This search looks for the biaxial strain in its plane that gives ZrPI (single layer) a maximum zone-centre phonon frequency without LO shift of 286.39 cm⁻¹, within 1.00 cm⁻¹. Each run is a calculation with PET-MAD-S 1.6 in UPET. Runs were possible at a fixed set of values, namely 0, +1, +2 and +3 %.

The search begins at +1 %, which gives 301.36 cm⁻¹.

That is too high. A single run does not show which way to go, so a second run follows at +3 %. It gives 286.97 cm⁻¹.

This result is close enough to the target of 286.39 cm⁻¹. The search is over after two runs.